We look for the biaxial strain in the (0001) plane at which SiO2 (P3_221) has a minimum direct gap of 6.897 eV, within 0.006 eV, using LAK in VASP. Keep in mind that runs can be done only at -1, -0.5, 0, +0.5 and +1 %.

We start at +0.5 % and obtain 6.806 eV. Too low so far, and with one point the direction is unknown. The run at 0 % gives 6.840 eV. From the last two runs, a linear estimate places the target at about −0.84 %. At −1 %, the nearest available setting, we obtain 6.914 eV. The target lies between the results at −1 % and 0 %, so we try −0.5 %, which lies between them. It gives 6.883 eV. Neither −1 % nor −0.5 % gives a result within the tolerance, although the target of 6.897 eV lies between them and no setting lies between the two. Of these, −0.5 % is closest, with 6.883 eV. Drawing a straight line between the two results, the target would be reached at about −0.73 %.